## The lattice parameter c of H2C6S2I2O (P-1) as a function of the pressure

For H2C6S2I2O (P-1), the goal is a lattice parameter c of 9.4066 Å within 0.0300 Å, and rVV10 calculations in VASP 6.6.1 are used to find the pressure that achieves it. Runs were possible at 0, 2, 4 and 8 GPa and at no other settings, which limits the question to these points.

The first run, at 0 GPa, gives 9.7478 Å.
The value so far was too high. Because pressure usually shortens the lattice parameters, the next run used 4 GPa, which gave 9.4113 Å.
This lies within the tolerance, so the search ends here.